Target density of Cd2As2O7 (C2/m): search over the biaxial strain in the (001) plane

This search seeks the biaxial strain in the (001) plane for which the density of Cd2As2O7 (C2/m) equals 5.10 g/cm³ within 0.01 g/cm³. All runs are PBE calculations in VASP 6.6.1. Only the settings -0.75, 0, +0.75 and +1.5 % are available for calculation.

The first run, at 0 %, gives 5.07 g/cm³.

The search has so far given a value that is too low. We used the fact that stretching a crystal usually lowers its density to choose the next setting. That setting is -0.75 %. The result is 5.10 g/cm³.

The target is met within the tolerance. The search ends with this run.